# Locating the biaxial strain in the (001) plane that yields a desired strain normal to the plane for BaTiO3 (Amm2)

This section locates the biaxial strain in the (001) plane at which the calculated strain normal to the plane of BaTiO3 (Amm2) equals -0.973 %, within 0.100 %. All runs use PBE in GPAW. Runs can be carried out only at -2.4, -1.2, +1.2 and +2.4 %, with no intermediate settings.

We start at -2.4 % and obtain 1.365 %. The value obtained so far is too high. It is known that a crystal that is stretched in a plane usually gets thinner across it, so the search moves to -1.2 % and obtains 0.618 %. Drawing a straight line through the last two results points to about +1.4 %. The run at +1.2 %, closest to this, gives -0.550 %. From a straight line through the last two runs, the target lies near +2.1 %. Running at the nearest setting, +2.4 %, yields -1.013 %. No further adjustment is required, as this result meets the tolerance.